Out of 15 crystals that contain arsenic, which one has a formation energy of -0.353 eV/atom (within 0.020 eV/atom)? To find out, we calculated the formation energy for the candidates one after the other, using WC in GPAW.

We already have the mean atomic mass for all candidates. It is given in the following table.

```
candidate,structure,mean atomic mass (u)
Al3AsP2,I-4m2,36.30
GaIn2Sb2As,Imm2,102.97
Al3AgAs2Se2,P-4m2,62.08
Al4Sb2AsP,I-4,57.17
OsPbAsP,P3m1,125.83
FeNiAs,P-62m,63.15
In2CdSiAs4,I-42m,83.73
Ga3SbAs2,P3m1,80.13
Cd2AsCl,R3m,83.80
Cd2Sn2AsP3,C2,78.76
AlInSbAs,R3m,84.62
CsZn4AsN2,P4/mmm,62.17
AlB2AsP2,I-4m2,30.91
GaInCdSiAs4,I-4,78.09
Mg3AsP,Pmm2,35.76
```

Earlier results for crystals that contain arsenic show that those with a higher mean atomic mass mostly have a higher formation energy. We used this to guide which candidate to try. First we calculated Cd2Sn2AsP3: -0.096 eV/atom. The result is too high. Al4Sb2AsP, with a mean atomic mass of 57.17 u, is a candidate with a lower mean atomic mass, and it gives -0.315 eV/atom. This is too high, so next we tried a crystal with a lower mean atomic mass: Al3AsP2, whose mean atomic mass is 36.30 u. It gives -0.551 eV/atom. We made three runs in total and did not find the crystal we were after. From what we have seen so far, and following the rule that guided the search, its mean atomic mass should be somewhere between 36.30 u and 57.17 u. Unfortunately, no candidate we have not tried yet lies between those two values. The best we managed was -0.315 eV/atom, for Al4Sb2AsP.